A target maximum zone-centre phonon frequency without LO shift among crystals that contain tin

Target: a maximum zone-centre phonon frequency without LO shift of 485 cm⁻¹, within 20 cm⁻¹, among 13 crystals that contain tin. Candidates are computed in turn with PET-MAD-S 1.6 in UPET.

Each candidate's mean atomic mass is known beforehand and listed below.

```json
[
  {"candidate": "Cs2SnPbCl6 (P4/mmm)", "mean atomic mass (u)": 80.4},
  {"candidate": "Ag2PdSn (Heusler)", "mean atomic mass (u)": 110.2},
  {"candidate": "LiAlPtSn (F-43m)", "mean atomic mass (u)": 86.9},
  {"candidate": "InSn3 (Cu3Au type)", "mean atomic mass (u)": 117.7},
  {"candidate": "GaAg6Sn (Pmm2)", "mean atomic mass (u)": 104.5},
  {"candidate": "SnP3 (R-3m)", "mean atomic mass (u)": 52.9},
  {"candidate": "SiSn (wurtzite)", "mean atomic mass (u)": 73.4},
  {"candidate": "BaSnO3 (cubic perovskite)", "mean atomic mass (u)": 60.8},
  {"candidate": "Sn8Se5S3 (C2/m)", "mean atomic mass (u)": 90.0},
  {"candidate": "Ge2SnC3 (Imm2)", "mean atomic mass (u)": 50.0},
  {"candidate": "ZnPtSn2 (P-3m1)", "mean atomic mass (u)": 124.5},
  {"candidate": "Ca2Sn3Pb3 (P-4m2)", "mean atomic mass (u)": 132.2},
  {"candidate": "CdSn5Se6 (C2/m)", "mean atomic mass (u)": 98.3}
]
```

Among crystals that contain tin, those whose mean atomic mass is higher have mostly shown a lower maximum zone-centre phonon frequency without LO shift in earlier results. The search uses this as a guide.

The search starts with ZnPtSn2, which gives 217 cm⁻¹.

Since the result falls short of the target, the next candidate is chosen with a lower mean atomic mass. This is Cs2SnPbCl6, with a mean atomic mass of 80.4 u, and its calculation yields 241 cm⁻¹.

To go up, the next choice is SnP3, whose mean atomic mass of 52.9 u is lower. It gives 388 cm⁻¹.

The result is too low. Next comes Ge2SnC3, whose mean atomic mass is lower (50.0 u). It gives 729 cm⁻¹.

Search closed without a match. The results so far and the search rule place the wanted crystal at a mean atomic mass between 50.0 u and 52.9 u, but none of the untried candidates falls in that range. The closest result was that of SnP3, at 388 cm⁻¹.